**Biaxial strain in the (11-20) plane required for a target density in Ni3Au3Sn2 (R-3m)**

Calculations with r2SCAN in the unnamed code are used to find the biaxial strain in the (11-20) plane at which Ni3Au3Sn2 (R-3m) has a density of 12.810 g/cm³, within 0.010 g/cm³. Only the settings -1.5, -0.75, 0, +0.75 and +1.5 % are available for runs.

At -0.75 %, a value of 12.906 g/cm³ is obtained in the first run.

Because stretching a crystal usually lowers its density, and the value so far is too high, the search was moved to +0.75 %. A value of 12.803 g/cm³ was found.

The result is close enough to 12.810 g/cm³, so the search is ended. In total, two runs were made.